## What biaxial strain in the (001) plane brings K2TaNbO6 (P4mm) to the wanted mean nearest-neighbour distance

We look for the biaxial strain in the (001) plane that brings the mean nearest-neighbour distance of K2TaNbO6 (P4mm) to 2.15 Å, allowing a deviation of 0.01 Å. Each run uses SevenNet-l3i5 in SevenNet 0.13.0. We are restricted to runs at -2, -1, 0, +1 and +2 %.

We start at 0 %. The result is 2.13 Å. It is known that stretching a crystal usually moves its atoms apart. Since the value so far is too low, this points the search toward +2 %, and that setting gives 2.17 Å. From a straight line through the two latest points, the target should be near +1.0 %. At +1 %, the nearest possible setting, we get 2.15 Å. That result is close enough to 2.15 Å, and the search stops after three runs.